### Volume per atom of LaCo2B2 (I4/mmm) and the biaxial strain in the (001) plane required for a given value

This entry determines, by calculations with PBEsol in VASP, the biaxial strain in the (001) plane that brings the volume per atom of LaCo2B2 (I4/mmm) to 12.994 Å³ within 0.020 Å³. Results can be obtained at -0.8, 0, +0.8 and +1.6 % and at no other setting.

At 0 %, the starting point, the result is 12.803 Å³. It is known that stretching a crystal usually gives it more volume. With the current value too low, the appropriate next setting is therefore +1.6 %, giving 13.040 Å³.

The results at 0 % and +1.6 % lie on either side of the target. A run at the intermediate setting +0.8 % gives 12.919 Å³. Settings +0.8 % and +1.6 %, which are neighbours, give results either side of 12.994 Å³, and neither lies within the tolerance, so no setting is found. The closest result is that of +1.6 %, namely 13.040 Å³. A straight-line estimate puts the target at about +1.30 %.